At which share of In replaced by Al does the mean nearest-neighbour distance of GaIn3O6 (R3) reach 1.93 Å, within 0.01 Å? I answer this with PBEsol calculations in Quantum ESPRESSO. For this exercise, runs are possible at 0, 33.3, 66.7 and 100 % only.

I start at 66.7 % and get 1.91 Å. I am below the target and do not yet know in which direction to go. At 33.3 % I get 1.96 Å. No setting reaches the target within the tolerance. The neighbouring settings 33.3 % and 66.7 % give results on either side of 1.93 Å, but neither is close enough. The closest is 66.7 %, with 1.91 Å. A straight line between the two results reaches 1.93 Å at about 53 %.